We require the share of Cd replaced by Hg that brings the formation energy of CdNi2Pb (P-6m2) to 0.0608 eV/atom (tolerance 0.0030 eV/atom). Runs were made with UPET at the PET-OMat-S level. Calculations can only be run at the following settings: 0, 33.3, 66.7 and 100 %.

We began at 66.7 %, which gives 0.0753 eV/atom.

That is too high. To establish the direction, a second run at 33.3 % was made, giving 0.0589 eV/atom.

The result is within tolerance of the target of 0.0608 eV/atom, and the search closes here.